This search looks for the strain along [010] under uniaxial stress that gives Ge2SiN4 (Cc) a volume per atom of 10.63 Å³. The tolerance is 0.01 Å³. Each run uses r2SCAN in the unnamed plane-wave code. Settings are fixed in advance. They are -3, -2, -1 and 0 %, and runs are possible at these only.

The first run is at 0 %. It gives 10.67 Å³. So far the result is too high. Since stretching a crystal usually gives it more volume, the search moves to −2 %. That run gives 10.57 Å³. The last two runs suggest, on a straight line, a setting of about −0.8 %. The nearest available one is −1 %. At −1 %, the value is 10.62 Å³. The target is met. The search ends here, after three runs.